# Electron affinity among sheets that contain zirconium

The candidates are 11 sheets that contain zirconium. The goal is an electron affinity of 4.544 eV, within 0.060 eV. We calculate the electron affinity of one candidate after another, with r2SCAN+rVV10 in VASP. The structures come from an earlier relaxation with PBE+D3(BJ).

Earlier calculations provide the band gap. The table shows it for each candidate.

| candidate | form | band gap (eV) |
|---|---|---|
| Zr2HfSe6 | single layer | 0.711 |
| Zr3Se2S4 | 2 layers | 0.916 |
| ZrBrN | single layer | 1.930 |
| ZrSeS | 4 layers | 0.372 |
| ZrSnSe2S2 | 2 layers | 0.000 |
| ZrHfN2Cl2 | 2 layers | 2.276 |
| ZrSnS4 | single layer | 0.570 |
| ZrS2 | turned 180°, S over S | 1.250 |
| ZrHfSe4 | 3 layers | 0.568 |
| ZrHf4S10 | 2 layers | 1.408 |
| ZrHfS4 | 2 layers | 1.352 |

Earlier results for sheets that contain zirconium show that a larger band gap mostly goes with a smaller electron affinity. We use this to choose. The calculation for ZrS2 comes first. It gives an electron affinity of 5.459 eV. Above the target. The next candidate, ZrBrN, has a larger band gap of 1.930 eV. It gives 4.684 eV. From the last two results, a straight line points to a band gap near 2.053 eV. ZrHfN2Cl2 is nearest among the rest, at 2.276 eV. It gives 4.563 eV. So this is the crystal we wanted. It meets 4.544 eV.